Aim: to find the biaxial strain in the (110) plane at which the density of MnIr (P4/mmm) reaches 15.716 g/cm³, within 0.030 g/cm³. Method: SevenNet-l3i5 calculations in SevenNet 0.13.0. Only the settings -2.4, -1.2, 0, +1.2 and +2.4 % are available for the calculations.

Run 1, at 0 %, gives 15.810 g/cm³.

The current result is too high. It is known that stretching a crystal usually lowers its density, so the search moves to +2.4 %, where the value is 15.496 g/cm³.

Drawing a straight line through the two latest results puts the target near +0.7 %, so the next run is at +1.2 %. It gives 15.644 g/cm³.

Settings 0 % and +1.2 % are neighbours, and the target of 15.716 g/cm³ lies between their results. Neither result is acceptable. The closest is that for +1.2 %, namely 15.644 g/cm³, and linear interpolation between the two suggests the target would be met at about +0.7 %.